# Which strain along [100] under uniaxial stress gives Nb2O5 (Cmmm) the wanted mean nearest-neighbour distance

This search sought the strain along [100] under uniaxial stress giving Nb2O5 (Cmmm) a mean nearest-neighbour distance of 1.949 Å, within 0.001 Å. All runs used PBE with CP2K 2026.2. Runs were possible only at -0.8, 0, +0.8 and +1.6 %.

The first run, at 0 %, gave 1.945 Å.

The last value came out too low. As stretching a crystal usually moves its atoms apart, the appropriate side was clear, and +0.8 % produced 1.948 Å. This was close enough to 1.949 Å to end the search. In total it took two runs.